At what share of In replaced by Al does the lattice parameter a of InSb (zinc blende) come to 6.43 Å, within 0.02 Å? Calculations with PBE in Quantum ESPRESSO will settle this. It is worth stating the constraint explicitly: the only settings available for runs are 0, 25, 50, 75 and 100 %.

A first run at 0 % yields 6.64 Å. With the first run at one end of the range and its value too high, there is only one direction left to search. 25 % comes next and yields 6.53 Å.

Treating the last two runs as lying on a straight line, the target falls at about 48 %. At 50 %, the nearest available setting, we find 6.42 Å. With this the target of 6.43 Å is reached within the tolerance, and the search ends after three runs.